Among 13 crystals that contain indium, the one with a band gap of 2.3 eV, within 0.1 eV, is sought. The band gap is calculated for one candidate at a time with G0W0@PBE in VASP 6.6.1. Structural relaxation was carried out with PBE before the calculations reported here.

The following table gives the known mean atomic mass of each candidate.

| candidate | structure | mean atomic mass (u) |
|---|---|---|
| YAl2InN4 | P3m1 | 39.2 |
| AlIn2BO6 | R32 | 36.3 |
| ScAlIn2O6 | P-6m2 | 39.8 |
| InCuO2 | P6_3/mmc | 52.6 |
| NaInS2 | R-3m | 50.5 |
| AlGaInN3 | Pmm2 | 42.3 |
| InF3 | ReO3 type | 43.0 |
| InAlN2 | P-6m2 | 42.5 |
| LiInTe2 | I4/mcm | 94.2 |
| YInN2 | P3m1 | 57.9 |
| Al3Ga2InP6 | Cm | 43.4 |
| AlGaInB3P3N3 | P3 | 31.6 |
| In4AsP3 | Amm2 | 78.4 |

The choice of the next candidate was guided by earlier results for crystals that contain indium, according to which the band gap mostly falls as the mean atomic mass rises.

The search is started with AlIn2BO6, which gives 3.8 eV.

As the value exceeds the target, a candidate with a higher mean atomic mass is chosen, namely InCuO2 (52.6 u), which yields 1.3 eV.

A linear estimate from the two most recent results points to a mean atomic mass of about 46.1 u. The nearest remaining candidate is Al3Ga2InP6, with 43.4 u, for which 2.1 eV is obtained.

From a linear estimate, a mean atomic mass of about 41.1 u is expected to give the target. The calculation is therefore performed for AlGaInN3 (42.3 u), the closest remaining candidate, giving 1.9 eV.

Against the expected tendency, AlGaInN3 gives a value further from the target, so the mean atomic mass cannot be the sole criterion. Further calculations are performed. Since the value is too low, the search moves to a lower mean atomic mass. For YAl2InN4, with 39.2 u, 2.3 eV is obtained.

As this value lies within the tolerance of the target, the search among the crystals was concluded with this candidate.